## Strain normal to the plane of In2TeS (Fmmm) as a function of biaxial strain in the (001) plane

Here the strain normal to the plane of In2TeS (Fmmm) should come out at -0.8 %, within 0.1 %. The unknown is the biaxial strain in the (001) plane. We search for it with PBEsol runs in CP2K. Calculations can be run at -1, -0.5, +0.5 and +1 %, and at no other setting.

The first run is at -1 %. It gives 0.8 %. So far the value is too high. Since a crystal that is stretched in a plane usually gets thinner across it, the search moves to -0.5 %. The result is 0.4 %. On a straight line through the last two results, the target lies at about +1.00 %. At +1 %, the nearest available setting, we get -0.9 %. The target is met, so the search finishes.

All of these runs are collected in the following table. They appear in the order they were carried out.

| strain (%) | normal strain (%) |
|---|---|
| -1 | 0.8 |
| -0.5 | 0.4 |
| 1 | -0.9 |